The aim here is to find the biaxial strain in the (010) plane at which ZnHgS2 (Cm) has an in-plane stress of −0.62 GPa to within 0.10 GPa. We address this with PBEsol+D3(BJ) in SIESTA. Runs are available at -1.5, -0.75, +0.75 and +1.5 % and at no other settings.

A first run at −1.5 % returns −1.16 GPa. The value so far is too low. Since more stretching needs more tensile stress, the next run moved to −0.75 %, which gave −0.61 GPa. This is close enough to −0.62 GPa to satisfy the tolerance, and the search stops at this point. By interpolation between the runs, the setting for exactly −0.62 GPa is about −0.764 %.